# Screening films with (001) faces for a chosen value of the surface energy

Which of 9 films with (001) faces has a surface energy of 2.2 J/m², to within 0.1 J/m²? We calculate the surface energy with rigid-ion Morse in LAMMPS 22 Jul 2025, one candidate at a time. For reference, the table below lists the mean nearest-neighbour distance of every candidate, taken from earlier calculations.

```
candidate      crystal structure    film  mean nearest-neighbour distance (Å)
Al4SiO8(001)                C2/m   7.4 Å                               1.7387
Al4GeO8(001)                C2/m   7.6 Å                               1.7506
Sc2SnO5(001)                Cmcm   5.2 Å                               1.9884
TiO2(001)               P4_2/mnm   4.4 Å                               1.8105
Mg3Zn2O5(001)               Immm  15.1 Å                               2.0649
MgSnO3(001)                 C2/m   6.0 Å                               1.9764
Si2SnO6(001)                C2/c  10.2 Å                               1.6647
BaGeO3(001)           P2_12_12_1  19.3 Å                               1.8919
SrMgO2(001)                 Pnma  10.8 Å                               2.1007
```

The choice is guided by what earlier results show for films with (001) faces, namely that a larger mean nearest-neighbour distance mostly comes with a lower surface energy.

We calculate MgSnO3(001) first and obtain 1.1 J/m².

To bring the value up, we pick Al4SiO8(001), whose mean nearest-neighbour distance of 1.7387 Å is smaller. This yields 2.4 J/m².

Fitting a straight line to the last two results gives a mean nearest-neighbour distance of about 1.7753 Å for the target. The best match left is Al4GeO8(001), with 1.7506 Å, and it gives 2.2 J/m².

That matches 2.2 J/m² within the tolerance, so this crystal is the one sought, found after three runs.